At which pressure does the volume per atom of Cd4CuAs3 (P-6m2) reach 19.808 Å³, within 0.200 Å³? Calculations with PBEsol in VASP 6.6.1 answer this. The available settings are 0, 1.5, 3 and 6 GPa. No others can be used.

The search begins at 0 GPa, with a result of 21.463 Å³. The value so far is too high. It is known that pressure lowers the volume per atom. The next run therefore used 3 GPa and gave 20.301 Å³. The step helped but was too small. Going on to 6 GPa gives 19.402 Å³. The search ends without a match. The settings 3 GPa and 6 GPa are neighbours, and the target of 19.808 Å³ lies between their results. Neither result is within the tolerance. The closest is 6 GPa, with 19.402 Å³. A straight line between the two results reaches the target at about 4.6 GPa.